### Identifying, among crystals that contain carbon, a crystal with a specified Young's modulus

To find a crystal with a Young's modulus of 417.84 GPa, within 10.00 GPa, among 11 crystals that contain carbon, the candidates are calculated successively with PET-OMAD-S in UPET 0.3.1.

The formation energy of each candidate is known from earlier calculations and is listed below.

| candidate | formation energy (eV/atom) |
|---|---|
| TiC (zinc blende) | -0.12 |
| NbMoCN (P3m1) | -0.70 |
| Si2GeSnC2 (P3m1) | 0.36 |
| ScNbC2 (R-3m) | -0.68 |
| GePb6C5 (Pmm2) | 1.34 |
| Ge7C (P-43m) | 0.26 |
| ZrTaC2 (P4/mmm) | -0.85 |
| Ta2SiC (P4/mmm) | 0.03 |
| TaNbC2 (Ama2) | -0.26 |
| Al4C3 (R-3m) | -0.10 |
| HfTaVC2 (R3m) | -0.61 |

In earlier results for crystals that contain carbon, the formation energy and the Young's modulus mostly move in opposite directions, those with a higher formation energy having a lower Young's modulus. This serves as a guide to the choice. For NbMoCN, the first candidate, the calculation yields 491.64 GPa. This result is too high, so a crystal with a higher formation energy is taken next: TaNbC2, with a formation energy of -0.26 eV/atom. It gives 310.48 GPa. Drawing a straight line through the two most recent results, the target corresponds to a formation energy of approximately -0.52 eV/atom. The closest remaining candidate is HfTaVC2, at -0.61 eV/atom, which gives 323.54 GPa. Since the value falls short of the target, the next candidate should have a lower formation energy. The choice falls on ScNbC2 (-0.68 eV/atom), which gives 373.79 GPa. On the basis of the results obtained so far and the criterion that guided the search, the desired crystal would be expected to have a formation energy between -0.70 eV/atom and -0.68 eV/atom. None of the remaining candidates falls within this interval, and the search therefore ends without a match. The closest result was that of ScNbC2, at 373.79 GPa.